Finding a crystal with a given mean nearest-neighbour distance among crystals of two elements

The task is to find, among 11 crystals of two elements, a crystal whose mean nearest-neighbour distance is 2.09 Å within 0.03 Å. We use r2SCAN in the unnamed code and calculate one candidate after the other. We already know the mean atomic mass of all candidates. They are listed below.

```
candidate         mean atomic mass (u)
Ta3Al (Pm-3n)                      142
Mo3P (I-42m)                        80
Cu2Sb (P4/nmm)                      83
GaPb3 (Fm-3m)                      173
CaO2 (I4_1/amd)                     24
CoSn2 (I4/mcm)                      99
ScTa5 (P-62m)                      158
InPd (CsCl type)                   111
Ti2C (R-3m)                         36
RhRu5 (Pmm2)                       101
W2C (Pbcn)                         127
```

Earlier results tell us something useful here: among crystals of two elements, the mean nearest-neighbour distance is mostly larger when the mean atomic mass is higher. The choice of candidates follows this trend. The first candidate is CoSn2, and its mean nearest-neighbour distance comes out as 2.71 Å. We need a lower result, which points to a lower mean atomic mass. CaO2, with 24 u, gives 2.03 Å. A linear estimate gives a mean atomic mass of about 31 u for the target. The nearest remaining candidate is Ti2C (36 u), which gives 2.11 Å. The calculation for Ti2C gives 2.11 Å, which meets the target. We needed three runs.